Calculations with revTPSS in VASP 6.6.1 were used to find the biaxial strain in the (11-20) plane at which Al2Cu (CdI2 type) attains a Fermi velocity of 10.27 ×10⁵ m/s, within 0.02 ×10⁵ m/s. The geometries were taken from an earlier relaxation with PBEsol. No settings other than 0, +1.5, +3 and +4.5 % can be used in the calculations.

At 0 %, the first calculation yielded 10.02 ×10⁵ m/s.

Since the first run, at the outermost setting, gave too low a value, only one direction was left open. Accordingly, +1.5 % was examined next, and 10.15 ×10⁵ m/s was obtained.

A linear estimate from the last two runs places the target near +2.9 %. The run was made at +3 %, the closest setting available, and gave 10.26 ×10⁵ m/s.

The value agrees with the target of 10.27 ×10⁵ m/s within the tolerance, and the search was therefore stopped after three runs.